Here are 15 crystals that contain aluminium. We want one whose transverse speed of sound comes to 2.5 km/s, within 0.1 km/s. Candidates are calculated one after another with PBEsol in the unnamed plane-wave code. The mean nearest-neighbour distance of every candidate is known from previous calculations. Here they are.

```
candidate,mean nearest-neighbour distance (Å)
Al2NiCu (Heusler),2.51
Al5FeCu4 (P4/mmm),2.52
ZrTaAlC (P-6m2),2.39
ZrAl2O5 (Cmcm),1.89
Al4Co2RhRu (I4/mmm),2.50
NaLiAl2Se4 (C222_1),2.45
AlGa2Cd3Bi3Te3 (Cm),2.72
Al4As3P (P-43m),2.41
AlGa2Sb3 (I-4m2),2.65
Al3GaIn2P6 (P3m1),2.39
Al3InSb3As (Pm),2.59
AlGaIn2S6 (P-6m2),2.43
Th2Al5Pt (Amm2),2.78
Al5GaAs3P3 (Cm),2.39
AlCuRu (I4mm),2.53
```

The choice of candidates draws on a trend seen in crystals that contain aluminium. There, a larger mean nearest-neighbour distance mostly goes with a lower transverse speed of sound.

Starting with Al4As3P, we get 3.5 km/s. That is too high, so the next candidate should have a larger mean nearest-neighbour distance. The choice is Al3InSb3As, whose mean nearest-neighbour distance is 2.59 Å. It gives 2.5 km/s. This crystal matches 2.5 km/s closely enough. The search is over.